**Selecting by substitution energy from a set of point defects in crystals that contain silicon**

Among 8 point defects in crystals that contain silicon, one with a substitution energy of −0.48 eV, within 0.08 eV, is to be found. Candidates are calculated one by one with PBE in the unnamed code.

From earlier calculations we already know the change in volume per atom of every candidate. These values are collected in the following table.

| candidate | crystal structure | defect | change in volume (%) |
|---|---|---|---|
| ZrSi2 | Fddd | Ga-doped, cell of 36 atoms | 0.6 |
| W2MoSi6 | Fmmm | Nb-doped, cell of 27 atoms | 0.8 |
| SiC | P6_3mc | Al-doped, cell of 32 atoms | 1.0 |
| Ti3NbSi8 | Cm | Mo-doped, cell of 24 atoms | 0.0 |
| Ti2TaVSi4 | Pmm2 | Pb-doped, cell of 32 atoms | 3.9 |
| Si3Sn | C2/m | As-doped, cell of 32 atoms | −1.3 |
| SnSiO4 | Cmmm | Nb-doped, cell of 24 atoms | −0.2 |
| SiGe4Sn3 | P-43m | Sb-doped, cell of 32 atoms | 1.0 |

For point defects in crystals that contain silicon, earlier results suggest that the substitution energy tends to be higher when the change in volume per atom is larger. We let this guide the search. Starting with Ga-doped ZrSi2, we find a substitution energy of 0.46 eV. Too high. We therefore choose Mo-doped Ti3NbSi8, whose change in volume per atom is smaller (0.0 %), and find 1.33 eV. The value for Mo-doped Ti3NbSi8 is further from the target than before. This shows that the change in volume per atom alone does not fix the result, and the search continues. We are above the target, so we move to As-doped Si3Sn, with a smaller change in volume per atom of −1.3 %. Its result is −0.48 eV. Since this crystal meets the target, the search is finished after three runs.